We are given 13 single layers and wish to find one whose in-plane Young's modulus lies within 5 N/m of 47 N/m. The in-plane Young's modulus is computed for a single candidate at a time, with PET-MAD-S 1.6+D3(BJ) in UPET. The table below gives the mean nearest-neighbour distance of each candidate, taken from earlier calculations.

```
candidate  mean nearest-neighbour distance (Å)
PtSnTe4                                   2.74
GeBrN                                     2.15
WMoTe4                                    2.72
La2Se2O                                   2.65
ZrSn2S6                                   2.57
HfBrN                                     2.33
NaLuAsCl                                  2.77
HfSeS                                     2.58
BN                                        1.44
ZrSeS                                     2.61
AlN                                       1.79
PtSnSe4                                   2.55
SnBrN                                     2.31
```

We are guided by earlier results for single layers: within this group, a larger mean nearest-neighbour distance mostly goes with a lower in-plane Young's modulus.

For the first candidate, La2Se2O, we obtain an in-plane Young's modulus of 157 N/m. To bring the value down, we move to PtSnTe4, whose mean nearest-neighbour distance of 2.74 Å is larger. Its result is 45 N/m. This is the crystal we were looking for, so the search ends here.